The task is to find which of 13 crystals that contain silicon reaches a longitudinal speed of sound of 4.7 km/s ±0.1 km/s. Candidates are run one by one with GFN1-xTB in tblite 0.8.0.

The mean atomic mass is already known for each candidate:

```
candidate,mean atomic mass (u)
Si5Ge3 (P-43m),44.8
Si6GeSn (R3m),45.0
Si2Ge5C (P-42m),53.9
SiGe4Sn (C2),72.9
Si5Sn3 (Pm),62.1
Si2GeC (P-4m2),35.2
Si5Sn3 (Cmm2),62.1
ZrSi4GeN8 (Pm),27.7
ZrSi3Ge3C (P3m1),50.7
Si3Ge6Sn5 (R3m),79.5
Si4SnC5 (P3m1),29.1
SiGeSn2 (Imm2),84.5
SiSn (Pmma),73.4
```

Going by past results for crystals that contain silicon, those with a higher mean atomic mass mostly show a lower longitudinal speed of sound, and the candidate is chosen accordingly.

ZrSi3Ge3C goes first and gives a longitudinal speed of sound of 5.6 km/s. Since the value is too high, the next candidate is Si5Sn3 (Pm), whose mean atomic mass is higher (62.1 u). Result: 5.3 km/s. Above the target. A higher mean atomic mass is tried with SiSn (73.4 u), which gives 4.7 km/s. So this one matches 4.7 km/s, and the search ends here.